Finding one of the crystals of space group R3m with the wanted refractive index

Using PBE in VASP 6.6.1, we searched among 11 crystals of space group R3m for one whose refractive index is 2.062, allowing a deviation of 0.040, and calculated the candidates one by one.

The table below lists the band gap of the candidates, taken from calculations carried out earlier.

| candidate | band gap (eV) |
|---|---|
| GeSnN2 | 0.81 |
| RbIO3 | 2.84 |
| MgAlInO4 | 2.47 |
| RbClO3 | 5.35 |
| CsRbCl2O6 | 5.42 |
| NaNO3 | 2.59 |
| CsScPBr | 1.80 |
| LiCNO | 4.79 |
| KLiTa2O6 | 2.68 |
| ZrTiPb2O6 | 2.67 |
| SrTiO3 | 2.12 |

The selection was guided by the trend seen earlier for crystals of space group R3m, in which a larger band gap mostly comes with a lower refractive index.

The search opened with ZrTiPb2O6, which gave 2.585. That was higher than wanted, so the search continued with RbClO3, which has a larger band gap at 5.35 eV. Its result was 1.516. The result was too low. We therefore chose a candidate with a smaller band gap, RbIO3 with 2.84 eV, and obtained 1.837. With the value below the target, we moved to KLiTa2O6, whose band gap of 2.68 eV is smaller, and found 2.203. No crystal matching the target of 2.062 was found. According to the rule that steered the search and the values computed so far, the wanted crystal would have a band gap somewhere between 2.68 eV and 2.84 eV, and the untried candidates all lie outside this window. The result closest to it was KLiTa2O6's, at 2.203, after four runs in all.